Calculations with PBEsol in VASP were used to determine the pressure for which La2ZnNiSb4 (P-4m2) reaches a lattice parameter a of 4.271 Å, within 0.004 Å. The available runs are restricted to 0, 2, 4 and 8 GPa, and intermediate settings were not computed.

At 0 GPa, the starting point, the result is 4.318 Å.

Given that pressure usually shortens the lattice parameters, a value that is too high points toward 4 GPa, and the run there gave 4.268 Å.

That is close enough to the target, 4.271 Å, and the search stops here after two runs.

An interpolation between the runs puts the point of exactly 4.271 Å near 3.76 GPa.